Searching films with (010) faces that contain germanium for a target work function

We sought to identify which of 14 films with (010) faces that contain germanium has a work function of 4.33 eV, to within 0.02 eV, by calculating the work function of one candidate at a time with PBEsol in GPAW.

Prior calculations have established the mean nearest-neighbour distance of all the candidates, and we summarise them as follows.

| candidate | crystal structure | film | mean nearest-neighbour distance (Å) |
|---|---|---|---|
| Ti5Si2Ge8(010) | – | 11 Å, Si at the surface | 2.587 |
| Ta2GeTe(010) | Imm2 | 7.2 Å | 2.624 |
| Co2Ge(010) | Pnma | 3.8 Å | 2.421 |
| Si6GeC(010) | Cm | 7.3 Å | 2.112 |
| WMoSi3Ge(010) | Amm2 | 9.1 Å | 2.535 |
| TaW2Si4Ge2(010) | Cm | 4.6 Å | 2.530 |
| NiIrSiGe(010) | Pmc2_1 | 17.8 Å | 2.344 |
| PdPtGe2(010) | Pmc2_1 | 12.3 Å | 2.465 |
| Pt2SiGe(010) | Pmc2_1 | 6.0 Å | 2.374 |
| HfGe2(010) | Cmcm | 22.1 Å | 2.686 |
| NiIrGe2(010) | P2_1/m | 7.2 Å | 2.363 |
| CdCuGe(010) | Ima2 | 6.3 Å | 2.563 |
| Pd5PtGe3(010) | Amm2 | 5.8 Å | 2.471 |
| Si6Ge3C(010) | Cm | 5.6 Å | 2.197 |

In previous work on films with (010) faces that contain germanium, crystals with a larger mean nearest-neighbour distance were found for the most part to have a smaller work function. This observation informed the order in which candidates were examined.

We began with Ta2GeTe(010), for which the work function was calculated to be 4.38 eV. Since the value was too high, HfGe2(010) was calculated next, its mean nearest-neighbour distance of 2.686 Å being larger. The result was 4.31 eV. As the value lies within the tolerance, this is the crystal sought, found after two runs.